Finding the biaxial strain in the (001) plane that gives Si (diamond) a chosen mean nearest-neighbour distance

Target: a mean nearest-neighbour distance of 2.3254 Å for Si (diamond), within 0.0010 Å, reached by adjusting the biaxial strain in the (001) plane. Method: PBEsol, in ABINIT 10.8.3. Calculations are available only at the following settings: -3, -2, -1 and 0 %.

Starting at 0 %, the result is 2.3529 Å. The present result is too high, and stretching a crystal usually moves its atoms apart. This points to −2 % as the next setting. There the value comes out at 2.3343 Å.

A straight line through the last two runs reaches the target at about −3.0 %. The nearest available setting is −3 %, which gives 2.3252 Å. That is within the tolerance, and no further run is needed.